## Biaxial strain in the (0001) plane as a route to a target mean nearest-neighbour distance in KZnP (P6_3/mmc)

For KZnP (P6_3/mmc), the aim is a mean nearest-neighbour distance of 2.755 Å, within 0.003 Å, and the biaxial strain in the (0001) plane needed for it is sought through calculations with PBE in Quantum ESPRESSO. Runs could be performed at -1, 0, +1 and +2 % and at no other settings.

At 0 %, the first run yields 2.736 Å. The value so far was too low. Since stretching a crystal usually moves its atoms apart, the next run moved to +2 %, which gave 2.774 Å. On a straight line through the two latest results, the target falls at about +1.0 %, and the run at +1 %, the nearest available setting, gives 2.754 Å. Since this is within the tolerance of the target value, the search was complete after three runs.